Locating the biaxial strain in the (001) plane at which Ga2In6Te3Se5 (Pm) attains a given density

At what biaxial strain in the (001) plane does the density of Ga2In6Te3Se5 (Pm) reach 5.56 g/cm³, within 0.01 g/cm³? We answer this with PBE+D3(BJ) calculations in VASP. Runs are limited to -2, -1, 0, +1 and +2 %, and no intermediate settings are available.

The initial calculation at 0 % yields 5.50 g/cm³.

Physically, stretching a crystal usually lowers its density. As the value so far is too low, the next run was made with -1 %, which yields 5.56 g/cm³. The deviation from the target is now within the tolerance. In all, two runs were made.